Target: volume per atom = 27.0 Å³ ± 1.0 Å³. Candidates: 13 crystals of two elements. Method: PBE in VASP, one candidate per run. Values of mean atomic mass, already known for all candidates, are as follows.

```
candidate  structure  mean atomic mass (u)
Zn2S3           R-3m                 45.39
In3O2          P-3m1                 75.29
IrB6          P6/mmm                 36.73
CsSn2           R-3m                123.44
BeH2            Immm                  3.68
SiSe3         P6/mmm                 66.25
MnB5           P-6m2                 18.16
AlC        rock salt                 19.50
SrBr3         P4/mmm                 81.83
SnP4           Pm-3m                 48.52
Li2F3          P-3m1                 14.17
Co2As3         P-3m1                 68.53
InC2          P4/mbm                 46.28
```

In earlier results for crystals of two elements, the volume per atom mostly rises with the mean atomic mass: a higher mean atomic mass goes with a larger volume per atom. The candidates are chosen accordingly.

The first run, on CsSn2, yields 45.8 Å³.

Since the value lies above the target, Co2As3 is chosen for its lower mean atomic mass of 68.53 u. It yields 15.3 Å³.

From a straight line through the two latest results, the mean atomic mass sought is about 89.59 u, so SrBr3, whose mean atomic mass of 81.83 u is nearest among those remaining, is calculated next. It gives 29.5 Å³.

A straight line through the last two results puts the target at a mean atomic mass of about 79.49 u. Of the crystals left, In3O2 comes nearest, with 75.29 u, and gives 18.6 Å³.

No untried candidate has a mean atomic mass in the interval from 75.29 u to 81.83 u, which is where the results and the search rule put the wanted crystal. The search therefore stops here, after four runs. Of the crystals computed, SrBr3 came closest, with 29.5 Å³.